### Search among crystals that contain phosphorus for a target elastic constant C12

The task is to find which of 16 crystals that contain phosphorus has an elastic constant C12 of 43.50 GPa, to within 2.00 GPa. The elastic constant C12 is calculated for one candidate at a time with PBEsol in GPAW.

Values of volume per atom from earlier calculations are available for all candidates and are given here.

| candidate | structure | volume per atom (Å³) |
|---|---|---|
| B4Sb2AsP | I-42m | 14.99 |
| K2Mg2SbP | P4mm | 27.70 |
| Al2BAsP2 | I-4m2 | 18.00 |
| In4SbP3 | I-42m | 27.28 |
| Al3SbP2 | P3m1 | 23.13 |
| AlIn2P3 | I-4m2 | 23.55 |
| BP | wurtzite | 11.57 |
| KMgP | P4/nmm | 24.44 |
| AlIn5P6 | P-4m2 | 24.40 |
| WP | WC type | 14.29 |
| ZnBeGeSnP4 | I-4 | 19.76 |
| NaZnP | half-Heusler | 18.47 |
| Sr2PCl | R-3m | 29.01 |
| Cs4HgP2 | R-3m | 43.18 |
| AlIn2AsP2 | I-4m2 | 24.38 |
| CaCd2SbP | P3m1 | 24.61 |

Earlier results for crystals that contain phosphorus show that those with a larger volume per atom mostly have a lower elastic constant C12. This guides the choice of candidates.

We began with Cs4HgP2, which gives 10.10 GPa. This is below the target, so a crystal with a smaller volume per atom was chosen next: Sr2PCl, whose volume per atom is 29.01 Å³. It gives 21.87 GPa. The value falls short of the target. We therefore moved to AlIn2AsP2, whose volume per atom is smaller at 24.38 Å³, and obtained 33.15 GPa. The straight line through the two latest results meets the target at a volume per atom of about 20.13 Å³. Among the remaining crystals ZnBeGeSnP4, with 19.76 Å³, is closest, and its result is 57.14 GPa. From the last two results, a linear estimate puts the target at a volume per atom of roughly 22.39 Å³. Among those left, Al3SbP2 is nearest with 23.13 Å³. It yielded 45.42 GPa. That matches the target of 43.50 GPa, so this is the crystal being looked for.